**Identifying a crystal with a chosen degree of spin polarisation near the Fermi level among crystals of space group P3m1 that contain tellurium**

This search targets a degree of spin polarisation near the Fermi level of 51 %, within 2 %, among 9 crystals of space group P3m1 that contain tellurium. Each candidate is calculated separately with LDA in SIESTA. All structures had been relaxed with PBE+D3(BJ) prior to these calculations.

The following table gives the known mean atomic mass of every candidate.

| candidate | mean atomic mass (u) |
|---|---|
| HfVPtTe6 | 132 |
| V2TeSeS2 | 62 |
| VMoTeS3 | 62 |
| VMoTe2S2 | 78 |
| VWTe2Se2 | 108 |
| VSnTe4 | 113 |
| VTeSe | 86 |
| VWTeS3 | 76 |
| VMn2SbTe5 | 102 |

For crystals of space group P3m1 that contain tellurium, a higher degree of spin polarisation near the Fermi level has mostly been found together with a higher mean atomic mass, and the selection relies on this.

For VWTe2Se2, the first candidate, the degree of spin polarisation near the Fermi level comes out as 31 %.

To raise the result, the search moves to a higher mean atomic mass with HfVPtTe6 (132 u), which gives 52 %.

The search concludes with this crystal, which matches the target.